Target for this search: a formation energy of −1.28 eV/atom, within 0.06 eV/atom, among 11 crystals that contain bismuth. Candidates are calculated in turn with r2SCAN+rVV10 in the unnamed plane-wave code. From earlier calculations, mean nearest-neighbour distance is already known for each candidate:

```
candidate    structure  mean nearest-neighbour distance (Å)
Ge2BiSbS5          R3m                               2.6219
Ge2BiSbSe5         R3m                               2.7444
Ba2TaBiO6        Fm-3m                               2.2255
NaBiO3             R-3                               2.1376
TaSn2BiO6         Pmm2                               2.0517
InGeBi3Se7        P3m1                               2.8151
Mg4Bi2O         I4/mmm                               2.4139
GeBiSbS4           R3m                               2.6706
SnBiSbTe4         R-3m                               3.0755
Al2Bi2Te3S3         Pm                               2.6222
Bi2Te2Se          R-3m                               3.0533
```

In earlier results for crystals that contain bismuth, mean nearest-neighbour distance and formation energy mostly rise together: a larger mean nearest-neighbour distance goes with a higher formation energy. This guides the choice. Starting with TaSn2BiO6, the calculation gives −1.79 eV/atom. The value lies below the target. A candidate with a larger mean nearest-neighbour distance is needed. NaBiO3, at 2.1376 Å, gives −1.32 eV/atom. This crystal is the one that was looked for, and the search ends here.